**How we picked a crystal by its formation energy from crystals that contain lanthanum**

Here the task was to find, among 10 crystals that contain lanthanum, a crystal with a formation energy of -1.633 eV/atom (tolerance 0.100 eV/atom). We worked through them one by one with r2SCAN calculations in VASP 6.6.1. Here is the mean nearest-neighbour distance for each candidate, as known from earlier calculations.

```
candidate	structure	mean nearest-neighbour distance (Å)
LaNbO4	P2/c	1.9947
LaGa2	Imma	2.8151
LaLuAl2O6	P2_1/c	1.8563
La2HfPbO6	P4/mmm	2.2541
KLaZr2O6	Amm2	2.1939
La3GaBr3	Pm-3m	3.0682
NaLaTi2O6	Imm2	2.0441
LaY2Cd3	P-3m1	3.2253
La3Ni2	R-3	2.8282
LaN	rock salt	2.6499
```

We relied on a trend from earlier results for crystals that contain lanthanum: a larger mean nearest-neighbour distance mostly came with a higher formation energy.

The search began with KLaZr2O6, at -3.540 eV/atom. That was too low, so the next crystal had a larger mean nearest-neighbour distance. It was La3Ni2, with 2.8282 Å, and it gave -0.227 eV/atom. The linear estimate from the last two results gave a mean nearest-neighbour distance of about 2.5590 Å for the target. Nearest among the rest was LaN, at 2.6499 Å, with a result of -1.593 eV/atom. So this crystal was the one, and the search ended.